Among 8 crystals of two elements, one with a minimum direct gap of 7.020 eV, within 0.200 eV, was sought by calculating candidates in sequence with SIESTA and PBEsol+D3.

The mean atomic mass of each candidate is already known and is listed below.

\begin{tabular}{lrr}
\hline
candidate & structure & mean atomic mass (u) \\
\hline
InS & C2/m & 73 \\
CO2 & C2/c & 15 \\
CaF2 & Pnma & 26 \\
SnS2 & P6\_3mc & 61 \\
CO2 & P6\_222 & 15 \\
CaC2 & I4/mmm & 21 \\
MgI2 & P6\_3mc & 93 \\
GaAs & wurtzite & 72 \\
\hline
\end{tabular}

Earlier results for crystals of two elements show that those with a higher mean atomic mass mostly have a smaller minimum direct gap, and I used this to guide the choice. I began with CaC2, which gave 2.044 eV. This is too low, so I turned to a crystal with a lower mean atomic mass: CO2 (C2/c), whose mean atomic mass is 15 u. It gave 6.991 eV. This crystal is the one that was sought, and the search ended after two runs.